Which of the crystals of space group R3m that contain antimony has the wanted mean nearest-neighbour distance

Which of 15 crystals of space group R3m that contain antimony has a mean nearest-neighbour distance of 2.43 Å, within 0.01 Å? To find out, I calculated the mean nearest-neighbour distance with r2SCAN in GPAW for one candidate after another. Each candidate is listed below with its mean atomic mass, known in advance.

| candidate | mean atomic mass (u) |
|---|---|
| AlCdSbS | 73.30 |
| Ti2FeCoSb2 | 75.67 |
| InAlSb2 | 96.33 |
| ScCdSbS | 77.80 |
| Al2SbAs | 62.66 |
| Ti2CoRuSb2 | 83.21 |
| TaGe2Sb | 111.99 |
| GaAlSb2 | 85.06 |
| NbGe2Sb | 89.98 |
| InCdSbS | 95.26 |
| InBSb2 | 92.29 |
| AlHgSbS | 95.35 |
| Al2BiSb | 96.18 |
| AlGaSbAs | 73.35 |
| VGe2Sb | 79.49 |

Earlier results show that, among crystals of space group R3m that contain antimony, a higher mean atomic mass mostly goes with a larger mean nearest-neighbour distance. This guided which candidate I tried next.

1. The search began with AlHgSbS, which gave a mean nearest-neighbour distance of 2.47 Å.
2. Since the result was too high, the next candidate needed a lower mean atomic mass. I chose InBSb2, with 92.29 u, and got 2.43 Å.

That matches the target of 2.43 Å within the tolerance, which makes this crystal the one sought. The search took two runs.